The target is an in-plane stress of 0.61 GPa ± 0.10 GPa for Sn2Se3S (P-3m1). The biaxial strain in the (0001) plane is varied and each setting is evaluated with PBE+D3 in CP2K 2026.2. Calculations are available only at the following settings: -1, -0.5, +0.5 and +1 %.

The first setting, −1 %, yields −1.19 GPa. The result so far is too low. Given that more stretching needs more tensile stress, +0.5 % is chosen next and yields 0.56 GPa. With this result inside the tolerance, the search concludes after two runs.